The density of states near the Fermi level of AlGaCo2 (P4/mmm) should come to 0.74 states/eV per atom, give or take 0.05 states/eV per atom. We vary the thickness of a film with (110) faces and compute the density of states near the Fermi level with PBE in GPAW. We can only run the calculations at 4.1, 6.1, 8.1 and 10.1 Å.

First run: 6.1 Å, giving 0.96 states/eV per atom.

The value is too high, but the direction is not yet known. A second run at 8.1 Å gives 0.77 states/eV per atom. This is within the tolerance, so the search ends.